The question is at which biaxial strain in the (0001) plane the minimum direct gap of SiC (wurtzite) reaches 3.902 eV, within 0.030 eV. I answered it with PBEsol calculations in Elk. For this I'm restricted to runs at -2, -1, 0, +1 and +2 %.

At 0 % the first calculation gives 3.856 eV. That falls short of the target. With only one run the direction is unknown, so I checked +2 %, which gives 3.593 eV.

Wrong direction. Going to -1 %, on the other side, gives 3.985 eV. The target of 3.902 eV lies between the results for -1 % and 0 %, which are neighbouring settings, but neither result is within the tolerance. The closer one is 0 %, with 3.856 eV. A straight line between the two results reaches the target at about -0.4 %.